A search among crystals that contain magnesium for a chosen bulk modulus

We search 15 crystals that contain magnesium for a crystal whose bulk modulus is 29.31 GPa to within 6.00 GPa. Each candidate is calculated separately with SevenNet-0, using SevenNet. Earlier calculations provide the formation energy of all candidates, listed here.

```
candidate           formation energy (eV/atom)
Mg2SiGeAs4 (I-4)                       -0.3054
MgZnSe2 (R3m)                          -0.9765
Mg2TaN3 (C2/m)                         -1.1546
MgAl4CuO8 (F-43m)                      -2.6686
NaLiMgGeO4 (C2/m)                      -2.0504
LiMg (CsCl type)                       -0.0527
Li2MgSnSe3S (Pc)                       -0.9795
Mg3ZnSe4 (Cmmm)                        -1.0097
MgZnGe2O6 (R3)                         -1.8800
MgZn2CdO4 (R3m)                        -1.6230
MgHfTiO5 (Amm2)                        -3.1838
Mg2Zn3Cd3O8 (P3m1)                     -1.5692
MgZrHf2 (Pmm2)                          0.0655
MgHgTeSe (P3m1)                        -0.5845
MgIn2O4 (spinel)                       -1.9066
```

Among crystals that contain magnesium, a higher formation energy has mostly gone with a lower bulk modulus in earlier results. This guides which candidate to try next.

First, MgAl4CuO8 is calculated, with a result of 179.01 GPa. Because the last result is too high, the next choice is LiMg, a crystal with a higher formation energy (-0.0527 eV/atom). It gives 27.87 GPa. This crystal therefore meets the target of 29.31 GPa, and the search is complete.